Among 12 crystals of space group P4/mmm, one with an effective electron mass of 0.56 mₑ, to within 0.02 mₑ, is sought. Each candidate is calculated in turn with PBE in SIESTA 5.4.2. Geometries were taken from a prior relaxation with r2SCAN.

Earlier calculations provide the minimum direct gap of all candidates. They are listed here.

```
candidate    minimum direct gap (eV)
HfPbSO2                        1.486
Ba2ZrTiO6                      2.326
KHf2BiO6                       2.795
Ba2SrTi3O9                     2.008
Sr3Hf2SnO9                     3.260
Mg2ScNbO6                      1.742
SrCaSn2O6                      2.279
Ba4Sn5PbO15                    1.194
SrSn2PbO6                      1.998
SrCaTi2O6                      2.148
SrCaHf2O6                      4.007
SrCaZr2O6                      3.593
```

Earlier results for crystals of space group P4/mmm show that those with a larger minimum direct gap mostly have a larger effective electron mass. This trend guided the choice of candidates. A first calculation for Ba2ZrTiO6 yields 0.59 mₑ. With the value too high, the next candidate is SrCaTi2O6, with a smaller minimum direct gap (2.148 eV). It yields 0.54 mₑ. This crystal satisfies the target, and no further candidates are needed.